Calculations with PBEsol in GPAW determine the biaxial strain in the (0001) plane at which the minimum optical phonon frequency of AlN (wurtzite) comes to 224.88 cm⁻¹, within 0.80 cm⁻¹. The choice of setting is restricted to -2, -1, 0, +1 and +2 %.

A first run at 0 % yields 233.38 cm⁻¹.

Too high. One run gives no direction, so a second is made at -1 %: 229.15 cm⁻¹.

The last two runs, joined by a straight line, reach the target at about -2.0 %. The run at -2 %, the nearest setting, yields 224.49 cm⁻¹.

The target 224.88 cm⁻¹ is met within the tolerance, which ends the search after three runs.

The runs above are tabulated in the order made.

| strain (%) | min. optical phonon at Γ (cm⁻¹) |
|---|---|
| 0 | 233.38 |
| -1 | 229.15 |
| -2 | 224.49 |